**Finding the pressure that gives MgTe (wurtzite) the wanted density**

I looked for the pressure at which MgTe (wurtzite) has a density of 3.92 g/cm³, allowing 0.03 g/cm³ either way, using PBE+SOC in VASP 6.6.1. The calculations can only be carried out at 0, 1.5, 3 and 6 GPa, so the answer is limited to these settings.

At 0 GPa, the first calculation gave 3.66 g/cm³. It is known that pressure raises the density. As the value was too low, the next run used 1.5 GPa, and the result was 3.81 g/cm³. The last two runs, joined by a straight line, suggest about 2.6 GPa. At 3 GPa, the nearest setting available, the result was 3.94 g/cm³. As this is within the tolerance, no further runs were needed. The search took three runs in total.